We are looking for a crystal with a defect formation energy of 4.072 eV, give or take 0.060 eV, among 12 oxygen vacancies. Each candidate is calculated in turn with rev-vdW-DF2, using VASP. For each candidate, the maximum shift of a host atom from previous calculations is listed below.

\begin{tabular}{lrrr}
\hline
candidate & crystal structure & defect & max. shift of a host atom (Å) \\
\hline
NiH2O2 & P-3m1 & O vacancy, +0.75\% biaxial strain in the (0001) plane, cell of 44 atoms & 1.1 \\
SiGeO4 & P-4m2 & O vacancy (next to 2 Ge), cell of 23 atoms & 0.2 \\
MgPb3O4 & P4mm & O vacancy (2-fold site), cell of 31 atoms & 0.1 \\
GeSnO2 & P4/nmm & O vacancy (next to 4 Sn), cell of 31 atoms & 0.1 \\
NiPO3 & C2/m & O vacancy (site 2 of 2), cell of 29 atoms & 1.3 \\
MnH2O2 & C2/m & O vacancy, cell of 29 atoms & 1.1 \\
CrClO & Pmmn & O vacancy, cell of 23 atoms & 0.1 \\
NiSnCl2O2 & Pmm2 & O vacancy (site 2 of 2), cell of 23 atoms & 0.2 \\
PbO & P4/nmm & O vacancy, −1.5\% biaxial strain in the (001) plane, cell of 31 atoms & 0.1 \\
CdH2O2 & P-3m1 & O vacancy, cell of 29 atoms & 1.2 \\
WMoO4 & P-6m2 & O vacancy (next to 3 Mo), +2\% biaxial strain in the (0001) plane, cell of 23 atoms & 0.1 \\
Mg2CdSnO4 & Pm & O vacancy (next to 2 Cd, 1 Mg and 1 Sn), cell of 31 atoms & 0.4 \\
\hline
\end{tabular}

Earlier results for oxygen vacancies show that those with a larger maximum shift of a host atom mostly have a lower defect formation energy, which guides the choice here.

A first run on the O vacancy in NiPO3 returns a defect formation energy of 2.106 eV. The value falls short, so we pick the O vacancy in GeSnO2, with a smaller maximum shift of a host atom of 0.1 Å. Result: 4.114 eV. This crystal meets the target of 4.072 eV, so no further candidates need checking.